Finding the thickness of a film with (001) faces that gives BeO (P4_2/mnm) a target electron affinity

This entry searches for the thickness of a film with (001) faces at which BeO (P4_2/mnm) has an electron affinity of 1.607 eV, within 0.020 eV. All runs use PBE+D3 in GPAW 26.7.0. Geometries were not relaxed here. They were taken from a relaxation with PBEsol. Runs are available only at 4, 6.7, 9.4 and 12.1 Å.

Starting at 4 Å gives 1.900 eV. Since the first value was too high and came from an end setting, the search can only move one way. It moves to 6.7 Å, which gives 1.597 eV. That is close enough to 1.607 eV. Search done after two runs.